Screening crystals that contain oxygen for a given Debye temperature

Which of 10 crystals that contain oxygen has a Debye temperature of 757.43 K, within 10.00 K? The Debye temperature is calculated with LDA in GPAW, one candidate at a time. Candidates with their known mean atomic mass:

| candidate | structure | mean atomic mass (u) |
|---|---|---|
| WMoPb2O8 | I-4 | 68.52 |
| Lu2VPO8 | I-4m2 | 46.65 |
| Sr2ZrPbO6 | P4/mmm | 56.97 |
| GeSnO4 | Cmmm | 42.56 |
| ScTaO4 | I-4m2 | 48.32 |
| PbTiO3 | cubic perovskite | 60.61 |
| Sr2ZrSnO6 | Fm-3m | 48.12 |
| Ba2ZrSnO6 | Fm-3m | 58.06 |
| MgO | rock salt | 20.15 |
| KScTi2O6 | Fm-3m | 27.58 |

Guide for the search: among crystals that contain oxygen, the mean atomic mass and the Debye temperature have mostly moved in opposite directions in earlier results, a higher mean atomic mass going with a lower Debye temperature.

1. Started with PbTiO3. Its Debye temperature comes out at 510.42 K.
2. Since the last result is too low, tried GeSnO4 (a lower mean atomic mass, 42.56 u) and got 621.65 K.
3. From a linear estimate the target should lie at a mean atomic mass of about 20.53 u. The nearest candidate still untried is MgO, at 20.15 u, which gives 954.42 K.
4. The value is too high, so the next pick has a higher mean atomic mass. KScTi2O6, with 27.58 u, gives 764.41 K.

This is the crystal sought (target 757.43 K). Search stopped after four runs.